The goal is a bulk modulus of 144 GPa, within 5 GPa. We test 11 crystals that contain indium one by one, using MACE-MPA-0+D3(BJ) in MACE. The formation energy of the candidates, from earlier calculations, is listed below.

| candidate | structure | formation energy (eV/atom) |
|---|---|---|
| AlGaIn8As10 | Cm | −0.21 |
| YInCO | P6_3mc | −1.21 |
| Zn2GaIn3O8 | R-3m | −1.77 |
| Al2GaIn3N6 | P3m1 | −0.55 |
| InPO4 | I4_1/amd | −2.21 |
| LiInSe2 | P-4m2 | −0.88 |
| YScInN3 | P3m1 | −1.25 |
| ScIn3O6 | R3 | −2.27 |
| GaInP2 | P3m1 | −0.26 |
| GaInSe2 | Pmn2_1 | −0.55 |
| YSc2In2N5 | Immm | −1.15 |

In earlier results for crystals that contain indium, a lower bulk modulus mostly comes with a higher formation energy. Candidates are chosen with this in mind. We start with InPO4. It gives 160 GPa. Too high, so a crystal with a higher formation energy is tried: Zn2GaIn3O8, at −1.77 eV/atom, which gives 148 GPa. This is the crystal sought. In total, two runs were made.